At which pressure does the mean nearest-neighbour distance of WSi2 (I4/mmm) come to 2.573 Å, within 0.001 Å? The search answers this with PBEsol calculations in VASP. Calculations are available only at 0, 2.5, 5 and 10 GPa.

A first calculation at 0 GPa yields 2.597 Å. A result that is too high calls for a change of setting. The change is chosen because pressure usually brings the atoms closer together. 5 GPa is taken next. It yields 2.585 Å. A linear estimate gives about 10.0 GPa. The run is made at 10 GPa, as close as the settings allow. The result is 2.573 Å. This value is close enough to the target. The search is complete.